Finding the share of Ti replaced by V that gives PbTiO3 (P4mm) the wanted lattice parameter a

Using r2SCAN in the unnamed plane-wave code, we look for the share of Ti replaced by V at which the lattice parameter a of PbTiO3 (P4mm) equals 3.8248 Å to within 0.0009 Å. Keep in mind that calculations are available only at 0, 8.33, 12.5 and 25 %, so the answer has to be one of these settings.

The first run, at 8.33 %, gives 3.8362 Å. Since the result lies above the target and a single run shows no trend, we add a run at 12.5 %. It gives 3.8330 Å. Fitting a straight line to the last two results suggests 23.2 %. Rounding to the nearest available setting, we run 25 % and get 3.8247 Å. This is within the tolerance, so the search stops here.